## The strain along [001] under uniaxial stress at which Ni8BiSbAs6 (Fmm2) reaches a target mean nearest-neighbour distance

The aim is to find the strain along [001] under uniaxial stress that brings the mean nearest-neighbour distance of Ni8BiSbAs6 (Fmm2) to 2.464 Å within 0.001 Å. We calculate this with PBE in VASP. We compute this quantity only at -3, -1.5, 0, +1.5 and +3 %.

At 0 %, the calculation yields 2.455 Å.
With the current value too low, we turn to +3 %, because stretching a crystal usually moves its atoms apart. This run yields 2.464 Å.
This result lies within the tolerance, and the search ends.